# Searching crystals that contain vanadium for a wanted elastic constant C44

Here is how I searched 10 crystals that contain vanadium for an elastic constant C44 of 122.1 GPa, within 4.0 GPa. The runs used r2SCAN in the unnamed code, one candidate at a time.

These are the formation energies from earlier calculations, one per candidate.

\begin{tabular}{lrr}
\hline
candidate & structure & formation energy (eV/atom) \\
\hline
VWGe & I4mm & -0.0227 \\
VCoSi & half-Heusler & -0.5425 \\
VAu3 & Cu3Au type & -0.0001 \\
HfVMoC2 & R3m & -0.5512 \\
ZrV3N4 & Pm-3m & -1.2236 \\
V3Si & Pm-3n & -0.5082 \\
VMoC & I-4m2 & -0.2577 \\
Nb2VCN2 & P-6m2 & -0.9220 \\
VPt3 & Cu3Au type & -0.5246 \\
VFeBi & half-Heusler & 0.3412 \\
\hline
\end{tabular}

Earlier results for crystals that contain vanadium show that those with a higher formation energy mostly have a lower elastic constant C44. I used that to pick the next candidate. The first candidate was Nb2VCN2. Its elastic constant C44 came out at 159.6 GPa. The value was too high, so the next candidate needed a higher formation energy. HfVMoC2 has -0.5512 eV/atom. Its result was 120.7 GPa. This one fits, so I stopped here.